The question is which of 13 crystals of space group Cm has a formation energy within 0.100 eV/atom of −1.822 eV/atom. Calculations with PBEsol in the unnamed code are made for one candidate after another.

The candidates are listed below together with their volume per atom. Each value is taken from earlier calculations.

| candidate | volume per atom (Å³) |
|---|---|
| AlSb | 24.3 |
| MgAlGaO4 | 9.9 |
| In6Sb3As2P | 30.8 |
| NiPd2Sn4 | 19.3 |
| ZrTiN2 | 10.6 |
| K2TaNbO6 | 12.7 |
| In6Bi2Sb3P | 34.0 |
| Hf2NbVN4 | 10.6 |
| Sr2Mg3CdBi2Sb2 | 30.4 |
| CoIr2Ru | 13.0 |
| In2BAsP2 | 20.6 |
| In6Sb3PN2 | 26.0 |
| Si3GeC4 | 10.7 |

Among crystals of space group Cm, a larger volume per atom mostly goes with a higher formation energy, as earlier results show. The search uses this to choose the next candidate.

Beginning with In6Bi2Sb3P, the calculated formation energy is −0.020 eV/atom. Since the result lies above the target, a crystal with a smaller volume per atom is taken next: NiPd2Sn4, at 19.3 Å³, which gives −0.428 eV/atom. The result is above the target. The next candidate, MgAlGaO4, has a smaller volume per atom of 9.9 Å³ and gives −2.607 eV/atom. Line through the last two results: volume per atom ≈ 13.3 Å³. Nearest candidate left is CoIr2Ru at 13.0 Å³. It gives 0.033 eV/atom. A straight line through the last two results puts the target at a volume per atom of about 10.8 Å³. Of the crystals left, Si3GeC4 comes nearest (10.7 Å³) and gives −0.105 eV/atom. Since the result is too high, ZrTiN2 is chosen next for its smaller volume per atom of 10.6 Å³. It yields −1.876 eV/atom. This crystal is therefore the one that was sought.